The task is to find the biaxial strain in the (0001) plane at which GaInCu2O4 (P-3m1) has a minimum direct gap of 0.95 eV, within 0.01 eV. Calculations with PBE, run in Quantum ESPRESSO 7.5, provide the answer. The available runs cover -2.4, -1.2, 0, +1.2 and +2.4 % and nothing in between.

A first run at 0 % returns 0.92 eV. The value is below the target. One point gives no direction, so we try +1.2 % next and get 0.88 eV. Drawing a straight line through the last two points puts the target near -0.9 %. The closest setting we can use is -1.2 %, and it yields 0.96 eV. This lies close enough to the target to end the search.

All of the runs discussed above are gathered here in the order they were performed.

```
strain (%)  minimum direct gap (eV)
0                              0.92
1.2                            0.88
-1.2                           0.96
```